For Mg2TeS (P-6m2), we want a density of 4.22 g/cm³ (within 0.03 g/cm³) and ask which share of S replaced by Se gives it. Calculations with PET-OMAD-S in UPET were used to find out. The runs were limited to 0, 33.3, 66.7 and 100 %, so no other settings were available to us.

The first run, at 100 %, gives 4.60 g/cm³. The value from the first run, at the extreme setting, was too high. With only one direction left to go, we moved on to 33.3 %. This run gave 4.21 g/cm³. This is close enough to 4.22 g/cm³, and we are done after two runs. If we interpolate between our runs, the value would be exactly 4.22 g/cm³ at roughly 35.0 %.